Using LDA in Quantum ESPRESSO, I search for the biaxial strain in the (0001) plane at which the strain normal to the plane of PdS (NiAs type) equals -1.10 %, within 0.20 %. For this question, I am limited to -2, -1, +1 and +2 %.

My first run is at +2 %. The result is -2.01 %.

My result is too low at this point. Since a crystal that is stretched in a plane usually gets thinner across it, the next setting should be +1 %. It gives -1.05 %.

The result is close enough to the target, so I end the search after two runs.